Adjusting the pressure to obtain a target band gap for KCl (rock salt)

We searched for the pressure that brought the band gap of KCl (rock salt) to 5.57 eV, within 0.03 eV, using PBE+D3(BJ) calculations performed with GPAW. Before the properties were calculated, each structure had been relaxed at the r2SCAN level. The grid of settings comprised 0, 1, 2, 3 and 4 GPa only.

A first calculation was made at 0 GPa and gave 5.06 eV. Since the result from the extreme setting used first was too low, all remaining candidates lay on one side of it. The run with 1 GPa followed and yielded 5.22 eV.

A straight line through the last two runs reached the target at about 3.2 GPa. The nearest available setting was 3 GPa, which gave 5.48 eV. A linear estimate from the last two runs placed the target near 3.7 GPa, so the next run was made at 4 GPa, the closest available setting. It gave 5.59 eV. This lay close enough to the target of 5.57 eV, and the search stopped after four runs.